Finding the pressure that gives K2NaAsCl6 (Fm-3m) the right density

This search looks for the pressure that brings the density of K2NaAsCl6 (Fm-3m) to 2.383 g/cm³, to within 0.020 g/cm³, using PBE in SIESTA. Runs are available at 0, 1, 2 and 4 GPa and at no other settings.

At 0 GPa, the opening run comes out at 2.289 g/cm³. So far the result is too low. Physics offers a guide here: pressure raises the density. Following that hint, the next run uses 2 GPa and yields 2.455 g/cm³. A straight line through the last two runs reaches the target at about 1.1 GPa. The nearest available setting is 1 GPa, which gives 2.379 g/cm³. That is within the tolerance, so the search ends there, after three runs.